**Searching among crystals of three elements for a crystal with a chosen volume per atom**

This search looks among 11 crystals of three elements for a volume per atom of 29.28 Å³ within 0.70 Å³. Each candidate is calculated in turn with PW91 in SIESTA.

Known values of mean atomic mass for the candidates are collected below.

<table>
<tr><th>candidate</th><th>structure</th><th>mean atomic mass (u)</th></tr>
<tr><td>Mg3ZnS4</td><td>P3m1</td><td>33.3</td></tr>
<tr><td>AlInAs2</td><td>P-6m2</td><td>72.9</td></tr>
<tr><td>MgZn2O3</td><td>P6_3mc</td><td>33.8</td></tr>
<tr><td>HgCdTe2</td><td>P4/mmm</td><td>142.1</td></tr>
<tr><td>HfSnO4</td><td>P2_1/c</td><td>60.2</td></tr>
<tr><td>Ba2HfO4</td><td>I4/mmm</td><td>73.9</td></tr>
<tr><td>PdMoGe</td><td>P4/nmm</td><td>91.7</td></tr>
<tr><td>Si2Sn2Pb</td><td>R3m</td><td>100.2</td></tr>
<tr><td>LiTaO3</td><td>R-3c</td><td>47.2</td></tr>
<tr><td>MgCuO2</td><td>R-3m</td><td>30.0</td></tr>
<tr><td>CsPbF3</td><td>cubic perovskite</td><td>79.4</td></tr>
</table>

Guiding the choice is a rule from earlier results for crystals of three elements: a higher mean atomic mass mostly comes with a larger volume per atom.

The search begins with PdMoGe, which gives 16.33 Å³. The value lies below the target. A candidate with a higher mean atomic mass is needed. HgCdTe2, at 142.1 u, gives 28.79 Å³. This crystal is the one that was looked for, and the search ends here.